We look for the pressure at which Sc2AlP3 (P-6m2) has a lattice parameter a of 3.594 Å, within 0.005 Å, using LDA in CP2K. Runs are possible only at the following settings: 0, 2.5, 5 and 10 GPa.

The first run, at 0 GPa, gives 3.622 Å. The value so far is too high. Since pressure usually shortens the lattice parameters, the next run uses 5 GPa, which gives 3.566 Å. A straight line through the last two runs reaches the target at about 2.5 GPa. The nearest available setting is 2.5 GPa, which gives 3.593 Å. This is within the tolerance, so the search ends here.